Volume per atom of AlPO4 (I-4) versus biaxial strain in the (001) plane: search for a target value

The aim is to find the biaxial strain in the (001) plane at which the volume per atom of AlPO4 (I-4) reaches 15.9 Å³, within 0.1 Å³. Calculations with PET-MAD-S 1.6 in UPET are used. Calculations are available only at -2, -1, 0, +1 and +2 %.

We start at 0 % and obtain 15.4 Å³.

As the value is too low and stretching a crystal usually gives it more volume, the next run uses +2 %. The result is 15.9 Å³. This satisfies the target within tolerance, and the search ends.